## Screening crystals that contain sulfur for minimum direct gap

This entry seeks, among 9 crystals that contain sulfur, one with a minimum direct gap of 3.0 eV, within 0.1 eV. The minimum direct gap is calculated for one candidate at a time with PBEsol in VASP. Each candidate's mean nearest-neighbour distance, taken from earlier calculations, is shown in the following table.

\begin{tabular}{lrr}
\hline
candidate & structure & mean nearest-neighbour distance (Å) \\
\hline
MgPb4SeS4 & Cm & 2.789 \\
BaHfSO2 & P4/mmm & 2.358 \\
LuAlGa2S6 & R3 & 2.390 \\
LaSF & P4/nmm & 2.668 \\
MgCd2Te2S & I-4m2 & 2.671 \\
Cd7Se2S5 & R3m & 2.545 \\
Mg6WSO12 & R-3 & 1.861 \\
ZnAlPS & R3m & 2.315 \\
GeSnS4 & I-4 & 2.256 \\
\hline
\end{tabular}

Among crystals that contain sulfur, a larger mean nearest-neighbour distance has mostly gone with a smaller minimum direct gap in earlier results, and the search uses this to choose.

The first candidate is GeSnS4, with a minimum direct gap of 2.0 eV. Since the result falls short of the target, Mg6WSO12 follows, its mean nearest-neighbour distance being smaller at 1.861 Å. The result is 3.0 eV. This is the crystal the search was looking for, found after two runs.